# Screening crystals of four elements for a chosen elastic constant C11

The task is to find which of 14 crystals of four elements has an elastic constant C11 of 341 GPa, within 10 GPa. The elastic constant C11 is calculated one candidate at a time with PBE in the unnamed code. We already have the formation energy of each candidate from previous calculations. They are:

\begin{tabular}{lr}
\hline
candidate & formation energy (eV/atom) \\
\hline
Ba2TiPbO6 (Fm-3m) & -2.37 \\
LaTi2AgO6 (P4/mmm) & -2.71 \\
MgAlInO4 (R3m) & -2.37 \\
La2ScAlO6 (R3) & -3.15 \\
LaYAl2O6 (P-3m1) & -3.12 \\
Y2AlGaN4 (P3m1) & -0.99 \\
MgTiTlAg (F-43m) & 0.06 \\
SrHfAl2O6 (P4/mmm) & -2.87 \\
Li6WGeS8 (P-42m) & -0.91 \\
RbCa2AsSe (I-4m2) & -1.05 \\
ZnAlGaSe4 (I-4) & -0.74 \\
Li2TaPO6 (R-3) & -2.29 \\
KTlSnF6 (P3m1) & -2.49 \\
AlGaSbAs (R3m) & -0.27 \\
\hline
\end{tabular}

Earlier results for crystals of four elements show that those with a higher formation energy mostly have a lower elastic constant C11. That gives a sensible way to choose which candidate to try.

The first candidate is LaTi2AgO6, and its elastic constant C11 comes out at 312 GPa. The result is below the target. I therefore moved to a crystal with a lower formation energy, namely SrHfAl2O6 (-2.87 eV/atom), which gives 342 GPa. That is close enough to 341 GPa, so the search stops with this crystal.